For a set of 12 crystals of space group P4/mmm, the task is to find one with an effective electron mass of 0.394 mₑ, within 0.020 mₑ. Candidates are calculated one by one with GLLB-SC in GPAW 26.7.0. All structures used here had first been relaxed with PBEsol.

The table below lists the band gap of every candidate, taken from earlier calculations.

| candidate | band gap (eV) |
|---|---|
| BaPbTe2 | 2.128 |
| Ca6SbPN2 | 1.946 |
| BaCdF4 | 7.608 |
| Ba2TeS | 3.266 |
| ScAlN2 | 2.253 |
| Sr2HfTiO6 | 4.784 |
| Cs4TiSnCl12 | 4.124 |
| Cs3KIBrCl2 | 7.834 |
| Sr2HfSnO6 | 5.206 |
| Ba2ZrHfO6 | 6.325 |
| BaCaTi2O6 | 3.917 |
| Ba2ZrPbO6 | 1.471 |

Among crystals of space group P4/mmm, a larger band gap has mostly come with a larger effective electron mass in earlier results. The search used this to decide which candidate to try. We start with BaCdF4, which gives an effective electron mass of 0.649 mₑ. Too high, so a crystal with a smaller band gap is tried: Ba2ZrHfO6, at 6.325 eV, which gives 0.565 mₑ. The last two results give a linear estimate of about 3.713 eV for the band gap. Among the candidates left, BaCaTi2O6 is closest with 3.917 eV, and its result is 0.739 mₑ. Contrary to the rule of thumb, the result for BaCaTi2O6 is further from the target. This means the band gap is not all that counts, and another candidate is needed. Since the value is too high, the next candidate is ScAlN2, with a smaller band gap of 2.253 eV. Its result is 0.350 mₑ. This is too low, so a crystal with a larger band gap is next: Ba2TeS, whose band gap is 3.266 eV. It gives 0.384 mₑ. The result matches the target of 0.394 mₑ within the tolerance, so this crystal is the one sought.